# Finding the biaxial strain in its plane at which MnH2O2 (single layer) reaches a set minimum optical phonon frequency

Aim of these runs: find the biaxial strain in its plane at which the minimum optical phonon frequency of MnH2O2 (single layer) comes to 213.3 cm⁻¹ within 0.8 cm⁻¹. Method: PW91, program: SIESTA. I can only run the calculations at -1, 0, +1 and +2 %.

Starting point: 0 %, giving 220.9 cm⁻¹. Too high, and the direction is unknown after one run. Second run at +2 %: 211.6 cm⁻¹. The results at 0 % and +2 % bracket the target. I try +1 %, in between, and get 213.7 cm⁻¹. That is inside the tolerance, and I need no further runs.